# Ge5Sn3 (P3m1): the strain along [1-100] under uniaxial stress that gives a wanted mean nearest-neighbour distance

Question: which strain along [1-100] under uniaxial stress gives Ge5Sn3 (P3m1) a mean nearest-neighbour distance of 2.5625 Å, to within 0.0006 Å? Runs with UPET at the PET-OMat-S+D3(BJ) level settle it. We can run at -1, 0, +1 and +2 % and at no other setting.

Starting at 0 %, we obtain 2.5694 Å. Because stretching a crystal usually moves its atoms apart, a result that is too high points to -1 %. That run gives 2.5627 Å. That is within tolerance, so no further run is needed. The search took two runs.